Question: at which strain along [001] under uniaxial stress does the mean nearest-neighbour distance of Ni5Pd3Si8 (Cm) reach 2.3364 Å, within 0.0006 Å? We answer this with PET-OMat-S calculations in UPET. Runs are only possible at -1.5, 0, +1.5 and +3 %.

The search begins at 0 %, with a result of 2.3331 Å.

The last result is too low. The relevant physics is that stretching a crystal usually moves its atoms apart. +3 % lies on the side this suggests. Its result is 2.3408 Å.

A linear estimate from the last two points puts the target near +1.3 %. We run +1.5 %, the closest setting. It gives 2.3367 Å.

This matches 2.3364 Å within the tolerance. No further runs are needed.

The table below lists every run described above, in the order it was made.

| strain (%) | mean nearest-neighbour distance (Å) |
|---|---|
| 0 | 2.3331 |
| 3 | 2.3408 |
| 1.5 | 2.3367 |